Locating the biaxial strain in the (001) plane at which InP (zinc blende) attains a prescribed band gap

This section follows a search for the biaxial strain in the (001) plane that gives InP (zinc blende) a band gap of 1.966 eV, within 0.030 eV, the band gap being calculated with PBE0@PBE in GPAW. It should be said that the structures were not relaxed in these calculations but had been relaxed beforehand with PBEsol. It should be kept in mind that the available settings are restricted to -1, 0, +1 and +2 %, and no calculation can be performed between or beyond them.

We begin at +1 %, where the calculation gives 1.889 eV. The value is below the target, and a single run leaves open which way to go. A further run is therefore made at +2 %, with the result 1.766 eV. Taking the last two results as lying on a straight line gives an estimate of about +0.4 % for the target. The closest setting available is 0 %, where the calculation gives 2.016 eV. No available setting gives a result within the tolerance. The target 1.966 eV falls between the results for the neighbouring settings 0 % and +1 %, yet both remain too far from it. Of these, 0 % comes closest, at 2.016 eV. Interpolating linearly between them, the target would be reached near +0.4 %.

The runs described above are collected in the following table in the order in which they were carried out.

| strain (%) | band gap (eV) |
|---|---|
| 1 | 1.889 |
| 2 | 1.766 |
| 0 | 2.016 |